### Screening of crystals of space group P-3m1 for a target density

From 10 crystals of space group P-3m1, a crystal with a density of 8.2 g/cm³, within 0.3 g/cm³, was sought. Each candidate was calculated individually with LDA in VASP.

The table below lists the mean atomic mass, known in advance for each candidate.

```
candidate	mean atomic mass (u)
Sr3ZrTi2O9	40
Sc2BN3	24
Ba2LaFe3O9	48
CrRe2	141
PdTeSe	104
AlGa2N3	35
ZrTiSe4	76
Au2Ge2Te5	131
CuAg5Sn6	110
Ta2NbC3	82
```

Earlier results for crystals of space group P-3m1 showed that those with a higher mean atomic mass mostly had a higher density. This guided the choice of candidates. The search began with CuAg5Sn6, which gave 8.6 g/cm³. As the last result was too high, the search moved to a lower mean atomic mass and took PdTeSe (104 u), giving 8.2 g/cm³. This crystal met the requirement, and the search ended after two runs.